For InSn (Cmme), the lattice parameter a depends on the pressure. This search finds the pressure that gives a lattice parameter a of 4.53 Å, within 0.01 Å. The calculations are done with r2SCAN in the unnamed plane-wave code. Runs are possible only at the following settings: 0, 0.5, 1 and 1.5 GPa.

A first calculation is made at 0.5 GPa. It returns 4.51 Å. The value so far is too low. Since pressure usually shortens the lattice parameters, the next setting is taken from the side this points to. That setting is 0 GPa. It gives 4.53 Å. The target of 4.53 Å is reached within the tolerance. The search stops after two runs.